Our question: which of 9 crystals of space group Imm2 has a density of 10.386 g/cm³, within 0.200 g/cm³? We calculate the density for one candidate at a time, with PET-MAD-S 1.6 in UPET.

The table below lists the mean atomic mass of each candidate. These values are already known.

| candidate | mean atomic mass (u) |
|---|---|
| ZnTl3 | 169.6 |
| CaZn2Si2 | 45.4 |
| BaZn2Si2 | 64.9 |
| CsRbSnI5Cl | 111.9 |
| ZnHg2S3 | 93.8 |
| WSnTe2S2 | 103.6 |
| TaWMo2Si4Ge4 | 80.0 |
| SrZn2Si2 | 54.9 |
| Si2C | 22.7 |

In earlier results for crystals of space group Imm2, mean atomic mass and density mostly rise together. So we pick candidates by their mean atomic mass.

We begin with ZnHg2S3. Its calculated density is 6.570 g/cm³. Since the value is too low, a crystal with a higher mean atomic mass is chosen next. This is ZnTl3, with 169.6 u, and it gives 10.334 g/cm³. That is our crystal. In total we made two runs.